I am searching 11 films with (001) faces for an ionisation energy of 7.5 eV, within 0.1 eV, calculating one candidate at a time with LDA in Quantum ESPRESSO 7.5. Before these runs, the structures were relaxed with r2SCAN. I collected the band gap of the candidates from earlier calculations:

| candidate | crystal structure | film | band gap (eV) |
|---|---|---|---|
| TaAlO4(001) | P2/c | 9.8 Å | 2.939 |
| AgCl(001) | rock salt | 10.9 Å | 0.840 |
| CaSO4(001) | Cmcm | 7.0 Å | 5.445 |
| CaI2(001) | Pnnm | 13.7 Å | 3.503 |
| NaReO4(001) | I4_1/a | 11.5 Å | 3.470 |
| ZrGeO4(001) | I4_1/a | 10.5 Å | 3.797 |
| Al2Ge2O7(001) | C2/c | 4.6 Å | 3.291 |
| AlSiP3(001) | Pnma | 12.1 Å | 0.390 |
| SnO2(001) | Fd-3m | 8.9 Å | 1.117 |
| LiScO2(001) | P4_12_12 | 9.9 Å | 3.432 |
| NaSbO2(001) | C2/c | 10.9 Å | 1.684 |

I go by a trend among films with (001) faces: a larger band gap usually comes with a higher ionisation energy.

Candidate 1 is TaAlO4(001). Result: 7.1 eV. That falls short, so I went to a larger band gap with CaI2(001) (3.503 eV): 6.3 eV. With CaI2(001) the result got further from the target, so the band gap alone does not decide it. To bring the value up I chose CaSO4(001), whose band gap of 5.445 eV is larger. Its result is 7.4 eV. Close enough to 7.5 eV. This is the one.